This section describes a search among 13 crystals that contain aluminium for a minimum direct gap of 2.039 eV (tolerance 0.100 eV). Candidates were calculated sequentially with vdW-DF-C09 in SIESTA. The mean nearest-neighbour distance of each candidate, as known from earlier calculations, is listed in the table below.

| candidate | mean nearest-neighbour distance (Å) |
|---|---|
| AlAs (zinc blende) | 2.4724 |
| Al2O3 (R-3c) | 1.8699 |
| YSc2Al2N5 (I4mm) | 2.1010 |
| AlGaSe5 (I-4) | 2.4892 |
| YAlO3 (P6_3/mmc) | 1.9429 |
| Al2GaInO6 (P-3m1) | 1.9258 |
| AlGa3As2P2 (Cm) | 2.4040 |
| AlGa5N6 (Cm) | 1.9395 |
| AlBN2 (P-6m2) | 1.6711 |
| ScAlO3 (R3c) | 1.9177 |
| Al2GaB3N6 (Cm) | 1.6216 |
| LiAlAs2O7 (C2) | 1.7557 |
| AlCuS2 (P6_3/mmc) | 2.2174 |

Previous results for crystals that contain aluminium show a general tendency for the minimum direct gap to be smaller when the mean nearest-neighbour distance is larger, and candidates were chosen with this in mind. The first candidate is LiAlAs2O7, for which the minimum direct gap comes out at 2.884 eV. As the result exceeds the target, we turned to ScAlO3, whose mean nearest-neighbour distance is larger (1.9177 Å). The calculated value is 4.852 eV. Contrary to the expected trend, ScAlO3 moves the result away from the target, so the mean nearest-neighbour distance cannot be the sole guide. Being above the target, this result points to a larger mean nearest-neighbour distance. AlAs, with 2.4724 Å, was therefore calculated next and gives 1.979 eV. This crystal is therefore the one sought, and the search ends here.